Target: a transverse strain of 0.26 % ± 0.03 % for TiSiC2 (P6_3mc). Parameter varied: strain along [11-20] under uniaxial stress. Method: r2SCAN, VASP. Calculations can be carried out at the following settings only: -1.5, -0.75, +0.75 and +1.5 %.

First setting: +0.75 %. Result: -0.17 %. At this stage the result is too low, and a crystal that is stretched in one direction usually shrinks across it. Setting -0.75 % is therefore run next. It gives 0.17 %.

The step went in the right direction but not far enough, so the next run is at -1.5 %, further on. It gives 0.33 %. At this point the search stops without success. The results for the adjacent settings -1.5 % and -0.75 % lie on either side of the target of 0.26 %, but neither is within the tolerance. Setting -1.5 % is the closer, with 0.33 %. Drawing a straight line between the two results gives about -1.17 % for the target.